At what biaxial strain in the (0001) plane does the strain normal to the plane of TiNb3Al2C2 (P-3m1) reach −0.737 %, within 0.100 %? Calculations with PBE in VASP 6.6.1 answer this question. The available runs are limited to -2, -1, +1 and +2 %.

The search starts at −1 %, where the value is 0.708 %.

The current value is too high. Since a crystal that is stretched in a plane usually gets thinner across it, the setting should move accordingly. The next run uses +1 %. Its value is −0.727 %.

With this result the target is met within the tolerance. In total the search took two runs.